This section describes a search among 11 crystals with the rutile structure for a maximum zone-centre phonon frequency without LO shift of 762.49 cm⁻¹ (tolerance 30.00 cm⁻¹). Candidates were calculated sequentially with PET-OMAD-S in UPET.

The table below gives the mean nearest-neighbour distance of each candidate, taken from earlier calculations.

```
candidate  mean nearest-neighbour distance (Å)
BeH2                                     1.568
TiO2                                     1.942
SnO2                                     2.067
GeO2                                     1.883
VO2                                      1.893
CaBr2                                    2.866
RhSe2                                    2.433
SnBr2                                    2.943
SrBr2                                    3.017
IrO2                                     1.953
SiO2                                     1.766
```

Earlier results for crystals with the rutile structure show that those with a larger mean nearest-neighbour distance mostly have a lower maximum zone-centre phonon frequency without LO shift, and this trend was used to guide the choice of candidates.

1. For SnBr2, taken first, the result is 141.49 cm⁻¹.
2. Since the result is too low, a candidate with a smaller mean nearest-neighbour distance was selected, namely SnO2 (2.067 Å), which gives 723.93 cm⁻¹.
3. Joining the last two points by a straight line suggests a mean nearest-neighbour distance of roughly 2.009 Å. We therefore calculated IrO2 (1.953 Å), the closest of those left, obtaining 773.84 cm⁻¹.

Its value matches the target of 762.49 cm⁻¹ within the tolerance, so this is the crystal being looked for.